Using PBEsol+D3(BJ) in VASP 6.6.1, we calculate the band gap of 12 crystals that contain selenium one by one until a value of 0.54 eV, within 0.03 eV, is found. The geometries entering these calculations come from an earlier relaxation with PBE+D3(BJ). The table below gives the mean atomic mass of each candidate, which is known beforehand.

```
candidate     structure  mean atomic mass (u)
GaSe                R3m                  74.3
Ga4TeSeS2          P3m1                  68.7
GaSe           P6_3/mmc                  74.3
As4Se3S3             Cm                  63.3
GaSe              P-6m2                  74.3
Sn4Se5S3             Cm                  80.5
GaIn3Se2S2         P3m1                  79.5
In4Se3S3           P2/m                  79.2
Bi2Sb2Te3Se3         Cm                 128.1
Sn3Te2Se4         P-3m1                 103.0
Ga4TeSe3           P3m1                  80.4
In2SeS            P-3m1                  85.2
```

The search is guided by a trend seen in earlier results for crystals that contain selenium, namely that those with a higher mean atomic mass mostly have a smaller band gap. The search opens with GaSe (R3m), which gives 0.66 eV. Since the value is too high, we choose Sn4Se5S3, which has a higher mean atomic mass of 80.5 u. The calculation yields 0.56 eV. This crystal therefore meets the target of 0.54 eV within the tolerance, and the search ends after two runs.